Finding the biaxial strain in the (11-20) plane that gives MoSe2 (P6_3/mmc) the wanted strain normal to the plane

For MoSe2 (P6_3/mmc), I look for the biaxial strain in the (11-20) plane that brings the strain normal to the plane to −0.80 %, with a tolerance of 0.10 %. Each run is an r2SCAN+D3(BJ) calculation in the unnamed code. For this question, I am limited to -3, -1.5, +1.5 and +3 %.

At −1.5 % the calculation gives 0.50 %. My result is too high at this point. Since a crystal that is stretched in a plane usually gets thinner across it, the next setting should be +1.5 %. It gives −0.43 %. If I draw a straight line through the last two results, it meets the target near +2.7 %. I run the closest available setting, +3 %, and obtain −0.78 %. This result lies within the tolerance of the target value, so no further run is needed.